To find the strain along [100] under uniaxial stress giving AlGaIn2As4 (Pm) a volume per atom of 25.35 Å³ (tolerance 0.01 Å³), a series of PBEsol calculations was run in the unnamed code. Only the settings 0, +0.5, +1 and +1.5 % can be run.

A first calculation at 0 % yields 25.28 Å³. Stretching a crystal usually gives it more volume, and the value so far is too low. The next run accordingly uses +0.5 % and yields 25.35 Å³. The result is within the tolerance, so no further runs are needed. Total: two runs.